Tuning the density of TiC (rock salt) by pressure

We look for the pressure that brings the density of TiC (rock salt) to 5.24 g/cm³, to within 0.01 g/cm³, calculating with PBEsol in Quantum ESPRESSO. Calculations were possible only at 0, 3, 6 and 12 GPa.

The first run, at 0 GPa, gives 5.03 g/cm³. The value so far is too low. Since pressure raises the density, the next setting should lie on the side that corrects this, so we try 3 GPa, which gives 5.08 g/cm³. Going by a straight line through the last two runs, the target lies at about 12.6 GPa. So the next run is at 12 GPa, the nearest possible setting, which gives 5.24 g/cm³. With this result inside the tolerance, we can stop the search.